For ZrIn2S2N2 (P-6m2), the question is which pressure gives a density of 5.550 g/cm³, with a tolerance of 0.020 g/cm³. The runs use PBE in Quantum ESPRESSO 7.5. Calculations are available only at 0, 2, 4 and 8 GPa.

The calculation at 0 GPa, the first in the series, gives 5.397 g/cm³.

So far the value is too low. It is known that pressure raises the density, and this points to 4 GPa as the next setting. The calculation there gives 5.586 g/cm³.

The results at 0 GPa and 4 GPa bracket the target. The next setting, 2 GPa, lies between them and gives 5.494 g/cm³.

Neither 2 GPa nor 4 GPa gives a result within the tolerance, even though they are neighbours and the target of 5.550 g/cm³ lies between their results. The closer one is 4 GPa, at 5.586 g/cm³. A straight-line estimate puts the target at about 3.2 GPa.

For reference, the runs are summarized below in the order in which they were performed.

| pressure (GPa) | density (g/cm³) |
|---|---|
| 0 | 5.397 |
| 4 | 5.586 |
| 2 | 5.494 |